Target minimum direct gap in films that contain cadmium

The minimum direct gap of 12 films that contain cadmium is calculated one by one with PBEsol (Quantum ESPRESSO 7.5) until one reaches 0.853 eV within 0.050 eV.

Candidates with their mean nearest-neighbour distance, as calculated before:

| candidate | crystal structure | film | mean nearest-neighbour distance (Å) |
|---|---|---|---|
| KCdSb(100) | P4/nmm | 4.8 Å | 3.0290 |
| CdHg4Te5(11-20) | R3m | 6.9 Å | 2.7789 |
| Cd3Hg2Te5(100) | I-4m2 | 9.2 Å | 2.7724 |
| CdHgS2(11-20) | P3m1 | 4.2 Å | 2.4385 |
| Mg2CdO3(010) | Immm | 4.4 Å | 2.1497 |
| CdPbF4(001) | – | 8 Å, Cd at the surface | 2.2718 |
| Zn2Cd2TeSe3(010) | Cm | 8.4 Å | 2.4843 |
| Cd5TeSe2S2(100) | I-4m2 | 6.5 Å | 2.5524 |
| Cd2PCl(11-20) | P3m1 | 8.6 Å | 2.4891 |
| HgCdTe2(110) | Pmc2_1 | 8.0 Å | 2.7554 |
| MgCd2S3(11-20) | P3m1 | 6.1 Å | 2.4339 |
| CdGeO3(11-20) | R-3c | 5.3 Å | 1.9205 |

For films that contain cadmium, earlier results give a trend: where the mean nearest-neighbour distance is larger, the minimum direct gap is mostly smaller. The choice of candidates follows this.

The first candidate, Cd5TeSe2S2(100), gives 1.143 eV.

Above target, so larger mean nearest-neighbour distance next: HgCdTe2(110), mean nearest-neighbour distance 2.7554 Å, gives 0.980 eV.

A line through the last two points gives mean nearest-neighbour distance near 2.9136 Å. KCdSb(100), at 3.0290 Å, is nearest. Result 0.538 eV.

Linear estimate: mean nearest-neighbour distance about 2.8340 Å. Closest remaining candidate CdHg4Te5(11-20) (2.7789 Å): 0.843 eV.

This crystal fits. No further candidates checked.